## How to tune the mean nearest-neighbour distance of BeSe (zinc blende) through the pressure

At which pressure does the mean nearest-neighbour distance of BeSe (zinc blende) reach 2.148 Å? We allow a tolerance of 0.006 Å and find the answer with PBEsol calculations in Quantum ESPRESSO. The settings available to us are limited to 0, 5, 10 and 20 GPa, so the search has to stay within these values.

We begin at 0 GPa. This first run gives 2.221 Å. At this point the result is too high. Here a basic fact helps us: pressure usually brings the atoms closer together. Following it, we choose 5 GPa for the next run and obtain 2.180 Å. A straight line through the last two runs reaches the target at about 8.9 GPa. The nearest setting available is 10 GPa, and it gives 2.146 Å. This is within the tolerance, so we stop. In total the search needed three runs.